Finding the biaxial strain in the (0001) plane at which Sb2Te2Se (R-3m) reaches a wanted density

For Sb2Te2Se (R-3m), we ask which biaxial strain in the (0001) plane gives a density of 6.591 g/cm³, with a tolerance of 0.010 g/cm³, and answer it with PBE+D3(BJ) runs in VASP. Runs can be performed at -2, -1, 0, +1 and +2 %, but not at any intermediate setting.

At 0 %, the first result is 6.465 g/cm³. The value we have is too low, and stretching a crystal usually lowers its density. This places the next run at -2 %, which returns 6.589 g/cm³. The result falls within the tolerance, and no further runs are needed.